## Finding the share of Si replaced by Ge that gives Si (diamond) a target mean nearest-neighbour distance

Which share of Si replaced by Ge brings the mean nearest-neighbour distance of Si (diamond) to 2.434 Å, within 0.006 Å? Calculations with PBE in GPAW 26.7.0 can answer this. Calculations can only be run at the following settings: 0, 12.5, 50, 87.5 and 100 %.

At 12.5 %, the calculation gives 2.380 Å. The value is below the target. Since one point does not indicate the direction, I tried 50 % next, which gave 2.431 Å. That is close enough to the target of 2.434 Å, and the search concludes after two runs.